For K2TeBrF6 (Fm-3m), we search for the pressure that gives a lattice parameter a of 9.64 Å, within 0.02 Å. Each run uses r2SCAN in VASP. We can run the calculations only at 0, 1, 2, 3 and 4 GPa.

We begin with 0 GPa, which gives 9.81 Å.
With the value too high, we turn to 2 GPa, because pressure usually shortens the lattice parameters. This run gives 9.51 Å.
The linear estimate from the last two runs points to about 1.1 GPa, so we run the nearest setting, 1 GPa, and get 9.64 Å.
That is within the tolerance, so no further runs are needed.

The following table collects the runs described above in the order in which they were carried out.

```
pressure (GPa)  a (Å)
0                9.81
2                9.51
1                9.64
```